The question was at which biaxial strain in the (0001) plane the in-plane stress of AlInO3 (R3m) would reach 3.8 GPa, within 0.9 GPa, and we answered it with PBEsol calculations in Quantum ESPRESSO 7.5. Only the settings -2.4, -1.2, +1.2 and +2.4 % are admissible for the calculations.

We started at -2.4 % and got -9.6 GPa. Since more stretching needs more tensile stress, and our value was too low, we went to -1.2 % next. It came out at -4.5 GPa. The linear estimate from the last two runs put the target at about +0.8 %, so we went to +1.2 %, the nearest available setting. That gave 4.1 GPa. This result was close enough to the target of 3.8 GPa, and the search ended after three runs.